We want the mean nearest-neighbour distance of TiO2 (rutile) to come to 1.7900 Å, give or take 0.0020 Å, and we look for the thickness of a film with (001) faces that does this. Each run is an r2SCAN calculation in the unnamed code. We can only run the calculation at the following settings: 5.8, 8.8, 11.7 and 14.6 Å.

We start at 8.8 Å and obtain 1.8001 Å.

Too high. With only one point we do not yet know which way to move, so we run at 11.7 Å and get 1.8115 Å.

That step took us the wrong way. At 5.8 Å, on the opposite side, the result is 1.7892 Å.

Since this lies within the tolerance, we stop here.